**The volume per atom of crystals of space group P-4m2: selection of a crystal with the wanted value**

Sought is the crystal among 12 crystals of space group P-4m2 with a volume per atom of 13.129 Å³, within 0.600 Å³. The volume per atom is calculated one candidate at a time with PBEsol in GPAW 26.7.0.

The mean atomic mass, already known for each candidate, is listed below.

| candidate | mean atomic mass (u) |
|---|---|
| VAl2Mo5 | 73 |
| MnFe2Co2Ni7 | 58 |
| AlFeNi3Pd3 | 72 |
| Hf3WO8 | 71 |
| Cd2SO | 68 |
| Li2Mg2BiAs | 58 |
| MnZnTe2 | 94 |
| ZrHf2TiO8 | 52 |
| MnFe3CoPd3 | 75 |
| ZnHgSe2 | 106 |
| Hf3SnO8 | 65 |
| B2SbN | 39 |

The choice is guided by a trend seen in earlier results for crystals of space group P-4m2: the mean atomic mass and the volume per atom mostly rise together.

The search starts with MnZnTe2, for which 28.909 Å³ is obtained. This is too high, so a crystal with a lower mean atomic mass is taken next: ZrHf2TiO8, with 52 u. It gives 10.647 Å³. Too low. A higher mean atomic mass is chosen next, that of MnFe2Co2Ni7 (58 u), which yields 10.717 Å³. This is too low, so a crystal with a higher mean atomic mass is taken next: Hf3SnO8, with 65 u. It gives 11.072 Å³. Since the value is too low, Hf3WO8 is calculated next for its higher mean atomic mass of 71 u. The result is 10.551 Å³. The result for Hf3WO8 moved away from the target, against the rule of thumb, so the mean atomic mass is not all that counts. The search is continued. Since the value is too low, MnFe3CoPd3 is calculated next for its higher mean atomic mass of 75 u. The result is 12.972 Å³. This matches 13.129 Å³ within the tolerance, so the search is concluded with this crystal.